Calculations with rigid-ion Morse in LAMMPS are used to determine the biaxial strain in the (0001) plane at which the in-plane stress of LiAlO2 (R-3m) comes to −5.63 GPa, within a tolerance of 0.50 GPa. The settings available for the runs are limited to -1, -0.5, +0.5 and +1 %.

Starting at +1 %, we obtain 5.02 GPa. The result up to this point is too high. It is known that more stretching needs more tensile stress, so the setting has to be shifted accordingly, and with −0.5 % the calculation gives −2.67 GPa. The linear estimate based on the two most recent runs is about −1.08 %. Since −1 % is the nearest setting available, we calculate there and find −5.46 GPa. Since this is within the tolerance, no further runs are needed, and the search ends after three runs.